This page tracks a search: what strain along [001] under uniaxial stress brings the volume per atom of Zr4HfN5 (I4/m) to 11.524 Å³, to within 0.008 Å³? The calculations use LDA in SIESTA 5.4.2. Only -1.5, -1, -0.5 and 0 % are available as settings for the runs.

We start at 0 % and get 11.545 Å³. With the value too high, we turn to -1 %, because stretching a crystal usually gives it more volume. This run gives 11.463 Å³. The target lies between the results at -1 % and 0 %, so we try -0.5 %, which lies between them. It gives 11.504 Å³. The search ends without a match. The neighbouring settings -0.5 % and 0 % bracket 11.524 Å³, yet both results miss the tolerance. -0.5 % comes closest at 11.504 Å³, and linear interpolation between the two puts the target at about -0.26 %.